**Matching of a target shear modulus within a set of crystals of space group C2/m**

Calculations with PET-OMat-S in UPET 0.3.1 are used to find, among 11 crystals of space group C2/m, a crystal whose shear modulus equals 97.8 GPa to within 5.0 GPa. Only one candidate is calculated at a time. Earlier calculations provide the volume per atom of every candidate, as summarised in the table below.

```
candidate   volume per atom (Å³)
Ta6CN2                      13.7
ZrHf2CrC4                   11.7
Hf2TiMoC4                   11.3
Na3InCo2O6                  10.8
Pb6SeS5                     27.6
NbV2IrO8                    11.0
Co2Cu4Ag                    12.5
Ta3Te4                      24.1
K2BiSbS4                    27.2
Ti5VN6                       9.5
NiWSi4                      14.4
```

For crystals of space group C2/m, a larger volume per atom has been found in earlier results to go mostly with a lower shear modulus, and the selection was guided accordingly. Starting with Ta3Te4, a value of 44.5 GPa is obtained. As the value falls short of the target, a candidate with a smaller volume per atom is chosen, namely NiWSi4 (14.4 Å³), which yields 59.8 GPa. Since the value is too low, the search moves to a smaller volume per atom. For Ti5VN6, with 9.5 Å³, 151.6 GPa is obtained. A linear estimate from the two most recent results points to a volume per atom of about 12.4 Å³. The nearest remaining candidate is Co2Cu4Ag, with 12.5 Å³, for which 49.0 GPa is obtained. The straight line through the latest two results reaches the target near a volume per atom of 11.1 Å³. NbV2IrO8, whose volume per atom of 11.0 Å³ is the closest of the remaining candidates, is calculated next and gives 95.8 GPa. As this value lies within the tolerance of the target, the search among the crystals was concluded with this candidate.